We want to find the biaxial strain in the (0001) plane at which Li2ZnCdP2 (R3m) has a minimum direct gap of 1.060 eV, to within 0.001 eV. The calculations are done with PBEsol in GPAW. No settings other than -2, -1, 0, +1 and +2 % can be used for a run.

We begin with +2 %, which yields 0.909 eV. Because the opening run was made at an extreme setting and already gave a value that is too low, the search can only move in one direction. We continue with +1 %, which yields 0.988 eV. A straight line through the two latest points gives about +0.1 %. We run the nearest available setting, 0 %, and get 1.030 eV. Drawing a straight line through the last two results, we expect the target near -0.7 %. The closest setting we can use is -1 %. It gives 1.058 eV. The last step went the right way but not far enough. We go further, to -2 %, and obtain 1.060 eV. That meets the target of 1.060 eV: at -2 % the result is 1.060 eV. The search took five runs.